At which biaxial strain in the (10-10) plane does the Fermi velocity of MoP (WC type) reach 5.96 ×10⁵ m/s, within 0.01 ×10⁵ m/s? I answer this with PBEsol calculations in FLEUR MaX-R8.1. All calculations start from structures relaxed with PBE. The settings I can compute are limited to -3, -2, -1 and 0 %.

My first run is at 0 %. It gives 6.02 ×10⁵ m/s.

My first run used the setting at one end of the range, and its result came out too high. That leaves only settings on one side, so I ran −1 % next, which gives 6.00 ×10⁵ m/s.

The linear estimate from the last two runs is about −3.0 %. I run the closest setting, −3 %, and get 5.92 ×10⁵ m/s.

From a straight line through the last two points, the target lies at roughly −2.0 %. I use −2 % and get 5.96 ×10⁵ m/s.

It matches the target of 5.96 ×10⁵ m/s within the tolerance. Search complete.

I summarise all of these runs in the following table, in the order made.

| strain (%) | mean Fermi velocity (×10⁵ m/s) |
|---|---|
| 0 | 6.02 |
| −1 | 6.00 |
| −3 | 5.92 |
| −2 | 5.96 |